## A search among films with (010) faces that contain molybdenum for a given surface energy

The target is a surface energy of 3.158 J/m², within 0.050 J/m². There are 12 films with (010) faces that contain molybdenum to choose from. Each is calculated in turn with PET-MAD-S 1.6 in UPET. For each candidate, earlier calculations provide the mean nearest-neighbour distance. These values are given in the table.

```
candidate,crystal structure,film,mean nearest-neighbour distance (Å)
Ti2Mo2CN(010),Imm2,8.4 Å,2.04
Mo2AsP(010),Pmc2_1,12.8 Å,2.42
Pt2Mo(010),Immm,9.8 Å,2.71
NbMo(010),Cmmm,11.5 Å,2.73
W3MoSi8(010),Cmmm,3.9 Å,2.50
TiMo3N2(010),Imm2,4.2 Å,2.11
WMo3(010),Cmmm,4.5 Å,2.57
W2MoN3(010),Cm,8.6 Å,2.11
WMo(010),Cmmm,4.5 Å,2.59
IrMoO5(010),Amm2,5.9 Å,1.87
WMo4(010),Fmmm,6.7 Å,2.67
TaWMo(010),Fmm2,9.2 Å,2.69
```

For films with (010) faces that contain molybdenum, earlier results link the mean nearest-neighbour distance and the surface energy. A larger mean nearest-neighbour distance mostly means a higher surface energy. The choice of candidates follows this rule. The first candidate is WMo3(010). Its surface energy comes out at 2.973 J/m². This is too low, so the next candidate has a larger mean nearest-neighbour distance: WMo4(010), with 2.67 Å. It gives 3.113 J/m². The value fits the target within the tolerance. The search ends after two runs.